We look for the biaxial strain in the (001) plane at which the mean nearest-neighbour distance of LaCN2Cl (P2_1/m) reaches 1.825 Å, within 0.002 Å, using MACE-MPA-0 in MACE. Runs can only be done at -3.6, -2.4, -1.2 and 0 %.

First, at −2.4 %: 1.835 Å. So far the result is too high. Given that stretching a crystal usually moves its atoms apart, −3.6 % is the natural next step, and it gives 1.825 Å. Since this falls within the tolerance, no further run is needed.